Calculations with rigid-ion Morse in LAMMPS 22 Jul 2025 were used to find the pressure at which the lattice parameter b of MgZnSnO4 (Imma) came to 6.1651 Å, to within 0.0030 Å. Runs were available for 0, 1.5, 3 and 6 GPa, and only for these.

The run at 0 GPa came first and yielded 6.2209 Å. It is known that pressure usually shortens the lattice parameters. With the value too high, 1.5 GPa was chosen next and gave 6.2062 Å. A linear estimate from the last two runs put the target at about 5.7 GPa. The run was made at 6 GPa, the closest setting available, and gave 6.1665 Å. With this the target of 6.1651 Å was met within the tolerance, and the search stopped.